Target for this search: a defect formation energy of 1.95 eV, within 0.20 eV, among 12 point defects in crystals that contain titanium. The candidates are calculated one by one with PET-OMat-S in UPET 0.3.1. The table below lists the outward shift of the neighbours of the candidates, taken from previous calculations.

```
candidate,crystal structure,defect,mean outward shift of neighbours (Å)
TiTaNbC3,I4mm,"Ti vacancy, cell of 29 atoms",0.051
Ti3TaSi3Ge,Pmm2,"Ta-on-Ge antisite, cell of 32 atoms",-0.031
Ba2TiO4,I4/mmm,"Ti vacancy, cell of 34 atoms",0.264
Ti2TaAl11Ni2,P4mm,"Ni vacancy (next to 12 Al), cell of 31 atoms",0.019
Hf4TiN5,C2/m,"Hf vacancy (site 2 of 2), cell of 29 atoms",0.095
TiNbMo2,C2/m,"Mo vacancy, cell of 31 atoms",-0.001
TiTa3C4,Pmmm,"Ti-on-Ta antisite (site 1 of 2), cell of 32 atoms",-0.013
Ti2Ag2SiGe,Pmn2_1,"Ti vacancy (7-fold site), cell of 23 atoms",-0.030
HfTiN2,P4/mmm,"N vacancy (next to 4 Hf and 2 Ti), cell of 31 atoms",0.033
TiNbAl12W2,Pmmm,"Ti-on-Al antisite (site 4 of 6), cell of 32 atoms",-0.009
Ti6Al16Ir7,Fm-3m,"Ti-on-Al antisite (13-fold site), cell of 29 atoms",0.009
Ti8C5,R-3m,"C vacancy (site 1 of 3), cell of 25 atoms",0.052
```

In earlier work on point defects in crystals that contain titanium, crystals with a larger outward shift of the neighbours have mostly shown a higher defect formation energy. The next candidate is chosen with this in mind.

1. Starting with the Ti-on-Al antisite in Ti6Al16Ir7, the result was −0.13 eV.
2. The result falls short of the target. The next candidate is therefore the C vacancy in Ti8C5, whose outward shift of the neighbours is larger at 0.052 Å. Its result was 2.66 eV.
3. A linear estimate from the last two results placed the target at an outward shift of the neighbours of about 0.041 Å. The nearest candidate left was the N vacancy in HfTiN2 (0.033 Å), which gave 3.54 eV.
4. Against expectation, the N vacancy in HfTiN2 gave a result further from the target. The outward shift of the neighbours does not account for everything, and the search goes on. As the value is too high, the search moved to a smaller outward shift of the neighbours, choosing the Ni vacancy in Ti2TaAl11Ni2 (0.019 Å). The calculation gave 2.14 eV.

The result matches the target of 1.95 eV, so this is the crystal that was looked for. The search took four runs.